### A wanted longitudinal speed of sound among crystals of space group P4mm that contain copper

Target: a longitudinal speed of sound of 4.98 km/s, within 0.05 km/s. Candidates: 12 crystals of space group P4mm that contain copper. I calculate them one by one with EAM, in LAMMPS. The mean atomic mass is known in advance for all candidates:

```
candidate,mean atomic mass (u)
CoNiCu2,61
Co2Cu4PdPt,84
Co2CuAg,72
CoNiCuPt,94
CoCu2Pt,95
CoCuAg2,85
Ti4CoNiCu2,55
Co2NiCu4Pt,78
Co3NiCu5Pt,75
Co3Cu3Pt2,95
CoNi2Cu,60
Co3Ni3Cu2,60
```

My choice follows earlier results for crystals of space group P4mm that contain copper, in which the longitudinal speed of sound is mostly lower where the mean atomic mass is higher. I start with Co2Cu4PdPt. Its longitudinal speed of sound comes out at 4.18 km/s. That is below the target. Next is Co3Ni3Cu2, with a lower mean atomic mass of 60 u. Result: 5.45 km/s. The last two results, joined by a straight line, point to a mean atomic mass of about 69 u. I pick Co2CuAg, at 72 u, and get 4.60 km/s. Too low a result was obtained, and the next candidate, CoNiCu2, was picked for its lower mean atomic mass of 61 u. Its result is 5.01 km/s. This crystal meets the target. Done after four runs.